For BN (P-6m2), we look for the biaxial strain in the (0001) plane at which the minimum direct gap comes to 4.17 eV, allowing a deviation of 0.01 eV. Each run uses PBE in FLEUR MaX-R8.1. All geometries come from an earlier relaxation with rev-vdW-DF2. Calculations are available only at the following settings: 0, +1, +2 and +3 %.

We begin at 0 % and obtain 4.42 eV. Our first choice was an extreme setting, and it produced a value that is too high. Only one side of the range is left to search. Running +1 % gives 4.33 eV.

Fitting a straight line to the last two results puts the target at roughly +2.8 %. Running at +3 %, the nearest setting, gives 4.17 eV. With this result inside the tolerance, the search ends after three runs.

Gathered in one place, the runs of this exercise are listed below in the sequence in which they were made.

| strain (%) | minimum direct gap (eV) |
|---|---|
| 0 | 4.42 |
| 1 | 4.33 |
| 3 | 4.17 |